The goal is a density of 8.651 g/cm³, within 0.200 g/cm³. We test 11 crystals that contain oxygen one by one, using BLYP in VASP 6.6.1. The table lists the mean atomic mass of each candidate, which is already known.

```
candidate  structure  mean atomic mass (u)
SrO        rock salt                    52
FeO        rock salt                    36
LiTaO3           R3c                    47
HfO2        fluorite                    70
CdO        rock salt                    64
ZnO         wurtzite                    41
PbO2          rutile                    80
CuO           I4/mmm                    40
VO2           rutile                    28
SnO2          rutile                    50
RhO2        fluorite                    45
```

Earlier results for crystals that contain oxygen show that a higher mean atomic mass mostly goes with a higher density. This guides the choice.

For VO2, the first candidate, the density is 4.474 g/cm³.

Since this is too low, a crystal with a higher mean atomic mass is taken next: CdO, with a mean atomic mass of 64 u, which gives 7.487 g/cm³.

Linear estimate: a mean atomic mass of about 78 u. Nearest remaining candidate: PbO2, at 80 u. Result: 8.536 g/cm³.

This crystal matches the target of 8.651 g/cm³. No further candidates are needed.